Among 11 crystals of space group P2_1/m, the search looks for one with a minimum direct gap of 2.085 eV (within 0.100 eV). Each candidate is calculated separately with PBEsol in GPAW.

Previous calculations provide the formation energy of each candidate. They are summarised in the table below.

```
candidate  formation energy (eV/atom)
BaSeO3                        -1.9468
Ge2SnN4                        0.0043
LaLuO3                        -3.4728
SrSn2O3                       -1.7630
AgBi2S3Br                     -0.4266
InBiS3                        -0.4938
Na2NiO2                       -1.1770
ZrSi2N4                       -1.1746
MgSnO2                        -1.8536
TaVO5                         -2.5304
BaTiAl2O6                     -2.7757
```

Within crystals of space group P2_1/m, previous results show an opposite trend between the two properties: as the formation energy increases, the minimum direct gap mostly decreases. The next candidate is chosen with this in mind.

The search begins with TaVO5, which gives 1.739 eV.

The last result is too low, so a crystal with a lower formation energy is next: BaTiAl2O6, whose formation energy is -2.7757 eV/atom. It gives 2.046 eV.

The search stops here, since this crystal is the one that was looked for.